Search over biaxial strain in the (100) plane for a chosen density of ZrHfTi2O8 (C222)

Target: a density of 5.179 g/cm³ for ZrHfTi2O8 (C222), within 0.007 g/cm³. Setting varied: biaxial strain in the (100) plane. Each run is calculated with CHGNet 0.3.0 in the chgnet package. Calculations can be performed at -2, -1, 0, +1 and +2 % only.

A first calculation at 0 % gives 5.202 g/cm³.

It is known that stretching a crystal usually lowers its density. As the value so far is too high, +2 % is the appropriate next setting. It yields 5.131 g/cm³.

From the last two runs, a linear estimate places the target at about +0.6 %. At +1 %, the nearest setting available, the result is 5.166 g/cm³.

Between 0 % and +1 % the result passes the target of 5.179 g/cm³, but both values stay outside the tolerance and no further setting is available. The best result is 5.166 g/cm³, at +1 %. A straight line through the two results reaches the target at about +0.6 %.